The lattice parameter c of Si5SnC6 (C2) should come to 6.19 Å, within 0.01 Å. Calculations in GPAW with r2SCAN show at which pressure this happens. Runs are possible only at 0, 5, 10, 15 and 20 GPa.

The first try uses 20 GPa and yields 6.15 Å.
With the value too low, the search turns to 10 GPa, because pressure usually shortens the lattice parameters. The run gives 6.23 Å.
A straight line through the last two results puts the target at roughly 15.0 GPa. At 15 GPa, the nearest setting available, the value is 6.19 Å.
With this result inside the tolerance, the search ends. It takes three runs in all.

All runs described above appear here in the order of their execution.

```
pressure (GPa)  c (Å)
20               6.15
10               6.23
15               6.19
```